Finding a crystal with a given linear thermal expansion coefficient at 300 K among crystals that contain hafnium

Task: among 10 crystals that contain hafnium, find one with a linear thermal expansion coefficient at 300 K of 6.14 ×10⁻⁶/K, within 0.10 ×10⁻⁶/K. Each candidate is calculated in turn with PBEsol in VASP 6.6.1. Earlier calculations provide the shear modulus. The table shows it for each candidate.

| candidate | structure | shear modulus (GPa) |
|---|---|---|
| HfNb3B8 | P6/mmm | 228 |
| HfTaB4 | Pmmm | 241 |
| HfBe | CsCl type | 73 |
| ZrHfCo4Si4 | Cmmm | 117 |
| ZrHfB2 | P4/mmm | 87 |
| HfTa2C3 | I4/mmm | 224 |
| HfSnTe4 | I-4 | 7 |
| HfTaC2 | P-3m1 | 171 |
| HfNi | Cmcm | 34 |
| HfAl | Cmcm | 77 |

Earlier results for crystals that contain hafnium help here. In these, the linear thermal expansion coefficient at 300 K is mostly smaller when the shear modulus is higher.

First candidate: HfSnTe4. Result: 11.18 ×10⁻⁶/K. That is too high. So a crystal with a higher shear modulus is next: HfTaB4, with 241 GPa. It gives 5.59 ×10⁻⁶/K. A straight line through the last two results puts the target at a shear modulus of about 218 GPa. Of those left, HfTa2C3 comes nearest, with 224 GPa. It gives 5.69 ×10⁻⁶/K. A linear estimate from the last two results gives a shear modulus of about 148 GPa. The closest remaining candidate is HfTaC2 (171 GPa). Its result is 5.78 ×10⁻⁶/K. Too low. Next is ZrHfCo4Si4, whose shear modulus is lower (117 GPa). The result is 7.45 ×10⁻⁶/K. Result: no crystal found. The runs so far and the search rule place the shear modulus between 117 GPa and 171 GPa. No untried candidate lies in that range. The closest value came from HfTaC2, with 5.78 ×10⁻⁶/K.